Target: bulk modulus of 59.63 GPa, tolerance 5.00 GPa, among 12 crystals that contain gallium. Bulk modulus is computed per candidate, using PBEsol in Quantum ESPRESSO. Formation energy of the candidates, from earlier calculations:

| candidate | formation energy (eV/atom) |
|---|---|
| AlGa2As2N (I-4m2) | -0.189 |
| YGa (Cmcm) | -0.698 |
| Ga4SbP3 (P-43m) | -0.278 |
| GaP (wurtzite) | -0.399 |
| GaHgO2 (P6_3/mmc) | -1.206 |
| YGaN2 (P-4m2) | -0.910 |
| MgZnGa4O8 (F-43m) | -2.045 |
| Al2GaAs2P (I-4m2) | -0.432 |
| Al2GaP2N (Imm2) | -0.501 |
| Ga4SbAs2P (R3m) | -0.245 |
| VGaFe2 (Heusler) | -0.355 |
| GaTlAsP (R3m) | -0.052 |

Earlier results on crystals that contain gallium show a trend: where formation energy is higher, bulk modulus is mostly lower. Candidates are chosen with this in mind.

Run 1, Al2GaAs2P: 76.34 GPa. This is too high, so a crystal with a higher formation energy comes next: Ga4SbP3, whose formation energy is -0.278 eV/atom. It gives 74.47 GPa. The result is above target, so AlGa2As2N, with a higher formation energy of -0.189 eV/atom, is next. It gives 91.61 GPa. Against expectation, AlGa2As2N lands further from the target. So formation energy is not the only factor. Result too high. Next candidate GaTlAsP, formation energy -0.052 eV/atom, higher than before. Result 61.04 GPa. This crystal meets the target within tolerance. The search stops here.